Pt2SiGe (Pmn2_1): the thickness of a film with (100) faces needed for a target surface energy

At which thickness of a film with (100) faces does the surface energy of Pt2SiGe (Pmn2_1) reach 1.554 J/m², within 0.007 J/m²? PBEsol calculations in GPAW 26.7.0 answer this. Only the settings 3.6, 5.4, 7.3 and 9.1 Å can be computed.

At 7.3 Å, the first run yields 1.537 J/m².

One run cannot show the direction for a value below the target. A run at 3.6 Å is added and gives 1.148 J/m².

The step took the value away from the target. Going to 9.1 Å instead gives 1.554 J/m².

This is within the tolerance, so the search ends.